### Search over biaxial strain in the (0001) plane for a wanted volume per atom of Si3SnC4 (P3m1)

It was to be found at which biaxial strain in the (0001) plane the volume per atom of Si3SnC4 (P3m1) comes to 11.65 Å³, within 0.03 Å³. For this, calculations were run with PBEsol in ABINIT. Calculations are restricted to the settings 0, +1, +2 and +3 %, and no others can be run.

The first run, at +1 %, gave 11.85 Å³. So far the value is too high. The next setting, 0 %, was picked on the side indicated by the fact that stretching a crystal usually gives it more volume, and it gave 11.65 Å³. This agrees with the target of 11.65 Å³ within the tolerance. In total, two runs were made.